**Work function screening of films with (100) faces that contain oxygen against a target value**

Which of 16 films with (100) faces that contain oxygen has a work function of 2.6 eV, within 0.1 eV? To answer this, candidates are calculated one after another using PBE in the unnamed plane-wave code. The candidates and their mean nearest-neighbour distance, as obtained in earlier calculations, are tabulated below.

```json
[
  {"candidate": "HfWO4(100)", "crystal structure": "Pmn2_1", "film": "7.6 Å", "mean nearest-neighbour distance (Å)": 1.97},
  {"candidate": "Ir2SeO3(100)", "crystal structure": "–", "film": "9 Å, Se at the surface", "mean nearest-neighbour distance (Å)": 2.03},
  {"candidate": "BaSrCuO3(100)", "crystal structure": "Pmmn", "film": "3.7 Å", "mean nearest-neighbour distance (Å)": 2.12},
  {"candidate": "Sr2NiMoO6(100)", "crystal structure": "I4/m", "film": "8.4 Å", "mean nearest-neighbour distance (Å)": 1.99},
  {"candidate": "Sr2NiWO6(100)", "crystal structure": "I4/m", "film": "8.4 Å", "mean nearest-neighbour distance (Å)": 1.99},
  {"candidate": "TiRuO4(100)", "crystal structure": "Cmmm", "film": "6.5 Å", "mean nearest-neighbour distance (Å)": 1.89},
  {"candidate": "CdCoCu4O6(100)", "crystal structure": "–", "film": "8 Å, Cd at the surface", "mean nearest-neighbour distance (Å)": 1.93},
  {"candidate": "Nd2CuO4(100)", "crystal structure": "I4/mmm", "film": "3.9 Å", "mean nearest-neighbour distance (Å)": 2.09},
  {"candidate": "In3Cu5O4(100)", "crystal structure": "P2", "film": "9.0 Å", "mean nearest-neighbour distance (Å)": 1.97},
  {"candidate": "MgZnO2(100)", "crystal structure": "Cmmm", "film": "7.9 Å", "mean nearest-neighbour distance (Å)": 1.91},
  {"candidate": "Ru3W3S2O10(100)", "crystal structure": "–", "film": "10 Å, S at the surface", "mean nearest-neighbour distance (Å)": 1.98},
  {"candidate": "Ba4Sr8As6O3(100)", "crystal structure": "–", "film": "7 Å, Ba at the surface", "mean nearest-neighbour distance (Å)": 2.76},
  {"candidate": "LiLaVO4(100)", "crystal structure": "P4/nmm", "film": "3.8 Å", "mean nearest-neighbour distance (Å)": 1.93},
  {"candidate": "RuWO4(100)", "crystal structure": "–", "film": "10 Å, O at the surface", "mean nearest-neighbour distance (Å)": 1.93},
  {"candidate": "Na3WMo2O6(100)", "crystal structure": "C2/m", "film": "15.2 Å", "mean nearest-neighbour distance (Å)": 2.11},
  {"candidate": "Ba6Pd5Pb4O15(100)", "crystal structure": "–", "film": "10 Å, Pb at the surface", "mean nearest-neighbour distance (Å)": 2.20}
]
```

In earlier work on films with (100) faces that contain oxygen, those with a larger mean nearest-neighbour distance were mostly found to have a smaller work function. Candidates are picked with this in mind.

Starting with Sr2NiMoO6(100) gives a work function of 4.9 eV.

The result lies above the target. The next choice, Ba6Pd5Pb4O15(100), has a larger mean nearest-neighbour distance of 2.20 Å and gives 4.0 eV.

Since the result is above the target, Ba4Sr8As6O3(100) is chosen next for its larger mean nearest-neighbour distance of 2.76 Å. Its result is 2.6 eV.

This crystal is therefore the one being looked for.